**Minimum direct gap across crystals of two elements and choice of a crystal with the wanted value**

The aim is to identify, among 9 crystals of two elements, one with a minimum direct gap of 5.909 eV (within 0.200 eV), calculating candidates one after another with G0W0@PBE in VASP. For every crystal, the structure entering these calculations had first been relaxed with LDA. Below, the candidates are listed together with their mean atomic mass, which is known beforehand.

| candidate | mean atomic mass (u) |
|---|---|
| FeS2 (Pnnm) | 39.99 |
| SnO2 (P4_2/mnm) | 50.24 |
| ScN (P6_3/mmc) | 29.48 |
| SiC (wurtzite) | 20.05 |
| SiGe (P3m1) | 50.36 |
| TiO2 (rutile) | 26.62 |
| SiO2 (P4_2/mnm) | 20.03 |
| MgO (Pm-3n) | 20.15 |
| GeO2 (P4_2/mnm) | 34.88 |

Earlier results for crystals of two elements show that those with a higher mean atomic mass mostly have a smaller minimum direct gap. This trend guided the choice of candidates.

1. First in line is SiO2, yielding 8.572 eV.
2. The value lies above the target. The search therefore moves to FeS2, whose mean atomic mass of 39.99 u is higher, and obtains 1.135 eV.
3. A straight line through the last two results puts the target at a mean atomic mass of about 27.18 u. Of the remaining candidates, TiO2 comes nearest (26.62 u) and gives 3.320 eV.
4. Below target. Next is SiC, chosen for its lower mean atomic mass (20.05 u), with the result 5.053 eV.

At the end of the search, no candidate matched. The results so far, combined with the rule that guided the selection, narrow the expected mean atomic mass to values between 20.03 u and 20.05 u. No candidate left untried falls within these bounds. The closest result, 5.053 eV, was obtained for SiC over four runs in total.